Task: among 15 crystals that contain zinc, find one whose band gap is 1.13 eV, within 0.08 eV. The band gap comes from PBE calculations in Quantum ESPRESSO, done one at a time.

The formation energy of each candidate is known from earlier calculations:

| candidate | formation energy (eV/atom) |
|---|---|
| CaZnCdTe3 (P3m1) | -0.716 |
| KMg3ZnAsO3 (Amm2) | -1.508 |
| Mg2Zn3CdO6 (Cm) | -1.734 |
| HfZn2SiO6 (R3) | -2.297 |
| ZnAl3Pt12 (P4/mmm) | -0.589 |
| Zn5Ge3O8 (Pm) | -1.211 |
| La2ZnPt (P4/mmm) | -0.674 |
| Zn2Ni3Pd3N2 (P4mm) | 0.030 |
| HgZnTe2 (R3m) | -0.279 |
| MgZn3SnO6 (R3m) | -1.598 |
| ZnBeCdTe3 (P3m1) | -0.358 |
| ZnAg2O2 (P2_1/c) | -0.500 |
| HgZnTe2 (P3m1) | -0.279 |
| MgZnO2 (P-1) | -1.985 |
| Zn2Ni3Pt (C2/m) | -0.220 |

Previous results for crystals that contain zinc suggest a link: a higher formation energy mostly comes with a smaller band gap. The choice of candidates follows this. For a start, La2ZnPt is taken. Its band gap is 0.00 eV. That is too low, so the next candidate has a lower formation energy: KMg3ZnAsO3, with -1.508 eV/atom. It gives 0.86 eV. A straight line through the last two results puts the target at a formation energy of about -1.770 eV/atom. Of the remaining candidates, Mg2Zn3CdO6 comes nearest, with -1.734 eV/atom, and gives 1.08 eV. That matches the target of 1.13 eV, so this is the crystal sought. The search stops here.